Goal: find the biaxial strain in the (10-10) plane at which the volume per atom of Ca2TeSe (R-3m) reaches 27.22 Å³, within 0.07 Å³. We run PET-OMAD-S calculations in UPET 0.3.1. We can run the calculations only at -3, -2, -1 and 0 %.

At -2 % the calculation returns 27.36 Å³. The current value is too high. Because stretching a crystal usually gives it more volume, the search continues with -3 % and gets 27.00 Å³. The search ends here without a setting that fits. Results for -3 % and -2 % lie on either side of 27.22 Å³, and neither is close enough. Of the two, -2 % is closest, giving 27.36 Å³. Interpolating linearly between them gives about -2.4 %.